In this part I wanted to find out at which biaxial strain in the (010) plane the density of Zr2SiGeO8 (Pmmm) reaches 5.22 g/cm³, within 0.01 g/cm³. To answer this I ran calculations with rigid-ion Morse in LAMMPS. Only -1.5, -1, -0.5 and 0 % could be used as settings in my runs.

At 0 %, where I began, the value came out as 5.18 g/cm³.

Because stretching a crystal usually lowers its density, and my value was too low, I tried -0.5 % next and obtained 5.22 g/cm³.

The result is within the tolerance, which ended the search after two runs.